At which pressure does the lattice parameter a of NbWCN (P3m1) come to 3.006 Å, within 0.003 Å? The following runs with SevenNet-0 in SevenNet settle this. The available settings are 0, 3, 6, 9 and 12 GPa. Calculations at any other setting cannot be requested.

The search begins with a run at 9 GPa, which gives 2.969 Å. The current value is too low. Since pressure usually shortens the lattice parameters, the next setting has to lie on the side that corrects this, which is 6 GPa. It gives 2.981 Å. Fitting a straight line to the last two runs places the target at about -0.2 GPa. We take 0 GPa, the nearest available setting, which yields 3.007 Å. Since this is close enough to 3.006 Å, within the tolerance, no further runs are needed. The search took three runs in total.